The task is to find the biaxial strain in the (001) plane at which HfTiCN (P4/mmm) has a strain normal to the plane of -0.834 %. A deviation of 0.080 % is allowed. Each run is a calculation with PBEsol, done in VASP 6.6.1. The runs can be done at -2, -1, +1 and +2 %. No other settings are possible.

First, a run at -2 %. This gives 0.776 %. The value so far is too high. We know that a crystal that is stretched in a plane usually gets thinner across it. So the next setting is -1 %, on the side this points to. It gives 0.390 %. By a linear estimate, the target is reached at about +2.2 %. We take +2 %, the nearest setting. The run gives -0.786 %. The target of -0.834 % is reached within the tolerance. The search ends after three runs.

We now collect the runs in one table. They appear in the order in which they were made.

| strain (%) | normal strain (%) |
|---|---|
| -2 | 0.776 |
| -1 | 0.390 |
| 2 | -0.786 |